The lattice parameter b of Al4Sb3As (Cmmm) is to be brought to 13.73 Å (tolerance 0.02 Å) by varying the pressure. Each run uses LDA in CP2K. The calculations can be done at 0, 2, 4 and 6 GPa and at no other settings.

First run at 0 GPa: 13.78 Å. So far the value is too high. The next run uses 2 GPa, chosen because pressure usually shortens the lattice parameters. It gives 13.67 Å. The target 13.73 Å falls between the results of the neighbouring settings 0 GPa and 2 GPa. Neither is within tolerance. Best available: 0 GPa, 13.78 Å. By linear interpolation the target would be reached near 0.9 GPa.